Dependence of the mean nearest-neighbour distance of Sc2AlGaO6 (Cm) on strain along [010] under uniaxial stress

At which strain along [010] under uniaxial stress does the mean nearest-neighbour distance of Sc2AlGaO6 (Cm) come to 1.9148 Å, within 0.0008 Å? This is determined from r2SCAN calculations carried out in the unnamed code. Runs can be performed at -3, -2, -1 and 0 % and at no other settings.

The search begins at 0 %, where the value is 1.9199 Å. The current value is too high. It is known that stretching a crystal usually moves its atoms apart. The search therefore moves to −2 %, which yields 1.9132 Å.

The results at −2 % and 0 % lie on opposite sides of the target. At −1 %, between these two settings, the value is 1.9170 Å. The available settings do not include one that reaches 1.9148 Å within the tolerance. The results for the neighbouring settings −2 % and −1 % lie on either side of it, with −2 % the closer at 1.9132 Å. Linear interpolation between these results gives about −1.6 %.